### Biaxial strain in the (0001) plane as a control on the minimum direct gap of GaS (P6_3/mmc)

To determine the biaxial strain in the (0001) plane that gives GaS (P6_3/mmc) a minimum direct gap of 1.820 eV (within 0.040 eV), I performed calculations with PBE+D3(BJ) in Quantum ESPRESSO. The available data are limited to the settings -1.6, -0.8, 0, +0.8 and +1.6 %.

At 0 %, the starting point, the result is 1.638 eV. That is too low, but from one point alone I cannot tell which direction raises it. I therefore tried −0.8 % and obtained 1.831 eV. The result falls within the tolerance, and two runs were enough to reach it. Interpolation between the calculated points places exactly 1.820 eV at approximately −0.754 %.